**Which biaxial strain in the (0001) plane gives TaWS4 (P-6m2) the wanted mean nearest-neighbour distance**

The goal is the biaxial strain in the (0001) plane that brings the mean nearest-neighbour distance of TaWS4 (P-6m2) to 2.4387 Å, with a tolerance of 0.0020 Å. The runs use LDA in SIESTA. Our setup supports runs at -1.5, 0, +1.5 and +3 % only.

Starting at 0 %, the calculation gives 2.4166 Å. The current result is too low, and stretching a crystal usually moves its atoms apart. The next run therefore uses +3 % and yields 2.4389 Å. The result matches the target of 2.4387 Å within the tolerance, and the search stops after two runs.